Search over biaxial strain in the (001) plane for a target strain normal to the plane in Zr2InCoNi (Cmmm)

The target is a strain normal to the plane of -1.7 % for Zr2InCoNi (Cmmm), within 0.2 %. To find the biaxial strain in the (001) plane that gives it, runs with PET-OMat-S in UPET 0.3.1 were made. Calculations can only be run at -1.5, -0.75, +0.75 and +1.5 %.

The first run, at -0.75 %, gives 0.8 %.

It is known that a crystal that is stretched in a plane usually gets thinner across it. As the current value is too high, the next setting is +1.5 %, and it gives -1.6 %.

That is close enough to -1.7 %, so the search stops after two runs.